Density across crystals that contain cobalt

I used PBEsol in VASP to find which of 14 crystals that contain cobalt reaches a density of 13.13 g/cm³. The tolerance was 0.30 g/cm³, and each run covered one candidate.

For all candidates, the mean atomic mass is known beforehand:

```
candidate	mean atomic mass (u)
Fe2Co5Cu3 (P3m1)	60
KCoO2 (P4/nmm)	33
CoNiRu (C2/m)	73
GdCo2 (cubic Laves)	92
Co2NiRuSi8 (Pmmm)	42
FeCoP (Pnma)	49
CoCu (P4/nmm)	61
Co2NiPt (P3m1)	93
Al2Co2Cu (P3m1)	47
Co3Ag (Imm2)	71
AlCoNO (Pmc2_1)	29
Mn3Ga2Co3N2 (Pmmm)	51
CoWSi (half-Heusler)	90
SrCo2P2 (I4/mmm)	53
```

For crystals that contain cobalt, earlier results link the two properties. Those with a higher mean atomic mass mostly have a higher density. I picked candidates on that basis.

The first candidate is Fe2Co5Cu3. Its density comes out as 9.21 g/cm³.

This falls short. CoWSi has a higher mean atomic mass, 90 u, so I tried it next. It gives 10.79 g/cm³.

That is too low. So the next candidate has a higher mean atomic mass: Co2NiPt, at 93 u. It gives 12.99 g/cm³.

That matches the target of 13.13 g/cm³. The search ends with this crystal, after three runs.